### Finding the share of F replaced by Cl that gives Cs2SiF6 (Fm-3m) a chosen band gap

For Cs2SiF6 (Fm-3m), we search for the share of F replaced by Cl at which the band gap equals 5.6 eV within 0.2 eV. All runs use r2SCAN in VASP. Runs are possible at 0, 33.3, 50, 83.3 and 100 %, and at no other setting.

We start at 33.3 % and obtain 6.2 eV. The value is too high. A single run cannot show the direction, so a second run at 0 % follows and gives 8.1 eV. A linear estimate puts the target at about 44 %. The closest available setting is 50 %, which yields 5.3 eV. No available setting meets the tolerance. The neighbours 33.3 % and 50 % bracket the target 5.6 eV, and 50 % comes closest with 5.3 eV. Linear interpolation between them puts the target at about 44 %.